**Searching crystals that contain scandium for a chosen elastic constant C13**

We ask which of 10 crystals that contain scandium has an elastic constant C13 of 78 GPa, within 2 GPa. The elastic constant C13 is calculated with SevenNet-0 in SevenNet 0.13.0, one candidate at a time.

Each candidate's mean nearest-neighbour distance is known from earlier calculations. These values are shown below.

```
candidate           mean nearest-neighbour distance (Å)
ScAlCu2O4 (P312)                                  1.899
ScZn3InO6 (R3m)                                   2.019
ScNbInC (P6_3mc)                                  2.427
ScInO3 (R32)                                      2.121
ScTlS2 (P6_3/mmc)                                 2.761
Ce2YScO6 (P3m1)                                   2.265
ScMn3Fe3Sn6 (P6mm)                                2.739
Y2ScBiO6 (R3)                                     2.195
YScN2 (P3m1)                                      2.224
La2LuScO6 (P3m1)                                  2.238
```

Within crystals that contain scandium, earlier results link a larger mean nearest-neighbour distance to a lower elastic constant C13 in most cases, which offers a guide for the search.

1. The first candidate is ScAlCu2O4, and its elastic constant C13 comes out as 91 GPa.
2. Since the value is too high, we move to a crystal with a larger mean nearest-neighbour distance, namely ScZn3InO6 at 2.019 Å. Its result is 87 GPa.
3. From a linear estimate based on the last two results, the target should lie at a mean nearest-neighbour distance near 2.289 Å. The nearest remaining candidate, Ce2YScO6 at 2.265 Å, gives 78 GPa.

The search thus ends with this crystal, which matches the target of 78 GPa within the tolerance. In total it took three runs.